Among 11 crystals of two elements, we look for one with a band gap of 3.54 eV within 0.10 eV, calculating the band gap with PBE0 in VASP 6.6.1 for one candidate at a time. Before these calculations, the crystal structures are relaxed with PBEsol. We start from the known mean atomic mass of the candidates, listed below.

| candidate | mean atomic mass (u) |
|---|---|
| In2Te5 (I4/m) | 123.95 |
| V2O5 (Pbam) | 25.98 |
| Si3N4 (I-43d) | 20.04 |
| ZnTe (P6_3mc) | 96.49 |
| MgSe (wurtzite) | 51.64 |
| GaP (wurtzite) | 50.35 |
| SiGe (wurtzite) | 50.36 |
| TaTe4 (P4/mcc) | 138.27 |
| GeO2 (I4_1/amd) | 34.88 |
| GaN (zinc blende) | 41.87 |
| Hf3N4 (I-43d) | 84.50 |

Earlier results for crystals of two elements show that those with a higher mean atomic mass mostly have a smaller band gap. This guides the choice of candidates.

The search starts at Si3N4, whose band gap is 6.28 eV. The result is too high. A higher mean atomic mass points to Hf3N4, with 84.50 u, and the calculation gives 3.61 eV. We reach the target with Hf3N4, at 3.61 eV, after two runs.